### Selecting crystals that contain bismuth by their minimum direct gap: a worked example

The question is which of 9 crystals that contain bismuth reaches a minimum direct gap of 0.33 eV, to within 0.05 eV. Each candidate is calculated separately with revPBE+D3(BJ), using CP2K 2026.2. Each candidate's volume per atom is known from earlier calculations. The values are:

<table>
<tr><th>candidate</th><th>structure</th><th>volume per atom (Å³)</th></tr>
<tr><td>AuBiCl4</td><td>Cmmm</td><td>28.353</td></tr>
<tr><td>BiTeCl</td><td>P6_3mc</td><td>31.553</td></tr>
<tr><td>Rb3Bi</td><td>Fm-3m</td><td>46.125</td></tr>
<tr><td>K3Bi</td><td>Fm-3m</td><td>38.913</td></tr>
<tr><td>Bi2Te2S</td><td>R3m</td><td>29.765</td></tr>
<tr><td>NaBiSe2</td><td>R-3m</td><td>25.717</td></tr>
<tr><td>TlBiI4</td><td>Cmmm</td><td>46.965</td></tr>
<tr><td>BiClO</td><td>P4/nmm</td><td>18.644</td></tr>
<tr><td>BiIO</td><td>P4/nmm</td><td>23.948</td></tr>
</table>

The choice is guided by earlier results for crystals that contain bismuth. In these, the crystals with a larger volume per atom mostly have a smaller minimum direct gap. The first calculation is for BiIO and gives 1.81 eV. Too high. Following the rule of thumb, we pick Rb3Bi, with a larger volume per atom of 46.125 Å³. The result is 0.34 eV. The value is within the tolerance. This crystal is therefore the one sought, and the search ends after two runs.